### Search among crystals of space group Cc for a given minimum direct gap

Target for this search: a minimum direct gap of 6.259 eV, within 0.200 eV, among 12 crystals of space group Cc. The candidates are calculated one by one with r2SCAN in VASP. Structural relaxation was carried out separately, with PBEsol, before the present calculations. For all candidates, the mean atomic mass is available in advance. The values are as follows.

| candidate | mean atomic mass (u) |
|---|---|
| NbCuSO2 | 44 |
| Si2GeN4 | 26 |
| Mg2HfSiO6 | 35 |
| ScSbSe3 | 81 |
| BiSbSe3 | 114 |
| Zn4SnS6 | 52 |
| SiGe | 50 |
| Mg2SiSnO6 | 29 |
| TiSiN2O | 24 |
| Zn4SiS6 | 44 |
| RbAlPBr | 56 |
| SiO2 | 20 |

The choice is guided by a trend seen in earlier results for crystals of space group Cc: where the mean atomic mass is higher, the minimum direct gap is mostly smaller.

The search began with TiSiN2O. Its minimum direct gap came out as 2.840 eV. Too low. Following the rule of thumb, SiO2 was chosen next for its lower mean atomic mass of 20 u, and it gave 6.237 eV. This identifies the crystal in question, and no further candidates were examined.